# Crystals of four elements: looking for a chosen band gap

We look for a crystal with a band gap of 1.8 eV, give or take 0.2 eV, among 14 crystals of four elements. The band gap is computed for one candidate after another, with PBE+D3(BJ) in VASP 6.6.1. The geometries come from an earlier relaxation with PBEsol.

The table below lists the mean atomic mass of each candidate, which is already known.

```
candidate             mean atomic mass (u)
K2MgZnF6 (Fm-3m)                      28.2
CsCSN (Pnma)                          47.7
Mg7PbTe2Se6 (Amm2)                    69.1
CsRbPb2Br6 (P4/mmm)                  111.2
LaAl2BiO6 (P4/nbm)                    49.8
NaLiAg6I8 (F-43m)                    105.8
CdCu2SnO4 (P-3m1)                     52.8
Al3SbAsP (Pmm2)                       51.4
InAgPBr (I2_12_12_1)                  83.4
GaIn3SbAs3 (Pmm2)                     95.1
K2NaAlF6 (Fm-3m)                      24.2
MgZn4CdO6 (Cm)                        41.2
GaIn3SbP3 (Pmm2)                      78.6
Cd5TeSeS3 (R3m)                       86.5
```

Among crystals of four elements, a higher mean atomic mass has mostly gone with a smaller band gap in earlier results. We use that to guide the choice.

Our first calculation is for GaIn3SbAs3 and gives 0.0 eV.

Below the target. Mg7PbTe2Se6 has a lower mean atomic mass, 69.1 u, and gives 1.8 eV.

With that, the crystal we were after is found, after two runs.